# Selecting from crystals of four elements a crystal of given longitudinal speed of sound

Calculations with UPET, using PET-OMat-S, are performed candidate by candidate in order to find which of 9 crystals of four elements has a longitudinal speed of sound of 5.29 km/s, within 0.09 km/s.

For each candidate, the mean atomic mass is available beforehand, as shown below.

| candidate | structure | mean atomic mass (u) |
|---|---|---|
| TiNi3Ru3W | Pmm2 | 88.87 |
| Pt2Ru2Si3Ge | Pm | 93.65 |
| KSbSO2 | P4mm | 44.98 |
| Fe2Ni2PdPt3 | Pmm2 | 115.09 |
| LaYRh2As2 | Pmm2 | 97.25 |
| Zr10CuAuSn6 | P-31m | 104.72 |
| ZrCr2MoN4 | P3m1 | 43.40 |
| HfTiW2Si4 | Pm | 88.30 |
| ZrHfRuN3 | P3m1 | 68.80 |

In earlier results for crystals of four elements, the mean atomic masses and longitudinal speeds of sound have mostly moved in opposite directions, a higher mean atomic mass usually meaning a lower longitudinal speed of sound. The selection follows this pattern.

We begin with ZrHfRuN3, which gives 6.48 km/s.

The next candidate, Pt2Ru2Si3Ge, has a higher mean atomic mass, namely 93.65 u, since the last result was too high. Its value is 5.31 km/s.

This is the crystal that was looked for, and no further candidates need be examined.